### Dependence of the Fermi velocity of AlRu (CsCl type) on the biaxial strain in the (111) plane and search for a target value

Calculations with rev-vdW-DF2, performed in CP2K 2026.2, are used to find the biaxial strain in the (111) plane that brings the Fermi velocity of AlRu (CsCl type) to 5.427 ×10⁵ m/s within 0.010 ×10⁵ m/s. The settings accessible to the calculations are restricted to -1, 0, +1 and +2 %.

Starting at 0 %, the calculation yields 5.530 ×10⁵ m/s.

This value is too high. Since a single run does not show in which direction the setting must be changed, a second calculation is performed at +2 %, which gives 5.326 ×10⁵ m/s.

A linear estimate from the last two runs places the target at about +1.0 %. The calculation is therefore performed at +1 %, the closest available setting, and yields 5.431 ×10⁵ m/s.

The result therefore agrees with the target of 5.427 ×10⁵ m/s within the tolerance, so no further runs were made. In total, three runs were required.